# Choosing the strain along [1-100] under uniaxial stress at which Ga2TeSe (P-3m1) attains a required minimum direct gap

For Ga2TeSe (P-3m1), which strain along [1-100] under uniaxial stress gives a minimum direct gap of 0.304 eV, within 0.007 eV? We answer this with calculations in VASP, using LDA. All structures had first been relaxed with PBE+D3(BJ), and the calculations were then done on them. Runs are possible at -1.5, -0.75, 0 and +0.75 % and at no other settings.

We begin at 0 %, which gives 0.208 eV. Too low, then. Since one run alone does not indicate the direction, we make a second at +0.75 % and obtain 0.159 eV. Drawing a straight line through the last two results, we expect the target at about -1.47 %. The nearest setting we can use is -1.5 %. It gives 0.304 eV. Since this is close enough to 0.304 eV, the search ends at this point.

All of the runs set out above are collected in the following table, in the order in which they were made.

```
strain (%)  minimum direct gap (eV)
0                             0.208
0.75                          0.159
-1.5                          0.304
```